### The strain along [0001] under uniaxial stress needed for a given mean nearest-neighbour distance of InAs (wurtzite)

At which strain along [0001] under uniaxial stress does the mean nearest-neighbour distance of InAs (wurtzite) reach 2.6764 Å, within 0.0004 Å? Calculations with optB88-vdW in VASP answer the question. Calculations are available only at 0, +1, +2 and +3 %.

Starting at +2 %, the result is 2.6793 Å. The value found up to this point is too high. Stretching a crystal usually moves its atoms apart, so the search moves to +1 %, where the result is 2.6766 Å. This meets the target of 2.6764 Å within the tolerance, which ends the search.